Which biaxial strain in the (001) plane gives NbN (I4_1md) a mean nearest-neighbour distance of 2.213 Å, within 0.002 Å? We find out by calculation with PBE in VASP. Only the settings -2.25, -1.5, -0.75 and 0 % are open to us.

The first run, at 0 %, gives 2.224 Å. So far the value is too high. We know that stretching a crystal usually moves its atoms apart. The search therefore moves to -0.75 %. The result is 2.212 Å. This falls within the tolerance. No further runs are needed. Exactly 2.213 Å would correspond to about -0.688 %, interpolated between the runs.